At which biaxial strain in the (0001) plane does the mean nearest-neighbour distance of AlGa2InSb4 (R3m) reach 2.689 Å, within 0.002 Å? This is determined here through PBEsol calculations in VASP 6.6.1. The runs were restricted to -3, -1.5, 0, +1.5 and +3 %, and no other settings can be evaluated.

The run at 0 % returns 2.672 Å.

At this stage the result is too low. It is known that stretching a crystal usually moves its atoms apart. The search therefore moves to +3 %, where the value is 2.689 Å. The value is sufficiently close to the target of 2.689 Å, and the search is complete after two runs.